Search over the pressure for a target entropy at 298 K of ZnPt (P4/mmm)

Calculations with PBEsol in VASP are used to find the pressure at which ZnPt (P4/mmm) has an entropy at 298 K of 36.5 J/(K·mol of atoms), to within 0.1 J/(K·mol of atoms). No settings other than 0, 2.5, 5 and 7.5 GPa were considered in the runs.

At 5 GPa, the first run yields 36.1 J/(K·mol of atoms). The value falls short of the target, but the direction of change cannot be told from a single run. A further run at 7.5 GPa gives 35.6 J/(K·mol of atoms).

A straight line through the last two runs reaches the target at about 3.0 GPa. The nearest available setting, 2.5 GPa, gives 36.7 J/(K·mol of atoms). The target of 36.5 J/(K·mol of atoms) falls between the results for 2.5 GPa and 5 GPa, which are adjacent settings, yet neither result is within the tolerance. 2.5 GPa comes closest, at 36.7 J/(K·mol of atoms). A straight line between the two results gives about 3.3 GPa.